For Li2PtF6 (P4_2/mnm), the question was at which biaxial strain in the (001) plane its volume per atom would equal 12.148 Å³, to within 0.030 Å³. Runs with PBE in SIESTA were made to answer it. Only the settings 0, +1, +2 and +3 % were available for the runs.

The first run, at 0 %, gave 11.606 Å³.

Because stretching a crystal usually gives it more volume, and the value obtained so far was too low, the appropriate next setting was +1 %. It gave 11.786 Å³.

A linear estimate from the last two runs put the target at about +3.0 %, so the next run was made at the nearest available setting, +3 %. It gave 12.137 Å³.

The search was therefore finished, having reached 12.148 Å³ within the tolerance.

All runs described above are listed below in the order in which they were carried out.

```
strain (%)  volume per atom (Å³)
0                         11.606
1                         11.786
3                         12.137
```